Tuning the lattice parameter b of Si3Ge3N8 (Cc) by pressure

Runs with PBE in VASP 6.6.1 are used to find the pressure at which Si3Ge3N8 (Cc) reaches a lattice parameter b of 13.50 Å. A deviation of up to 0.02 Å is accepted. We can run at 0, 5, 10 and 20 GPa. No other settings are possible.

At 5 GPa, the first run yields 13.81 Å.
The value so far is too high. We know that pressure usually shortens the lattice parameters. This points to 20 GPa as the next setting. It gives 13.50 Å.
The tolerance is met, so the search ends. It took two runs in total.